The volume per atom of Sr2TiRuO6 (I4/m) as a function of the biaxial strain in the (001) plane

Calculations with MACE, using MACE-MPA-0, are employed to determine the biaxial strain in the (001) plane at which the volume per atom of Sr2TiRuO6 (I4/m) equals 12.537 Å³ to within 0.010 Å³. Calculations are, however, available only at -0.5, 0, +0.5 and +1 %, so the answer must be drawn from these settings alone.

At 0 %, the calculation yields 12.468 Å³.

Because stretching a crystal usually gives it more volume, a value that is too low indicates which side of the range to explore. The next run, at +0.5 %, yields 12.536 Å³. This falls within the tolerance, and the search concludes after two runs.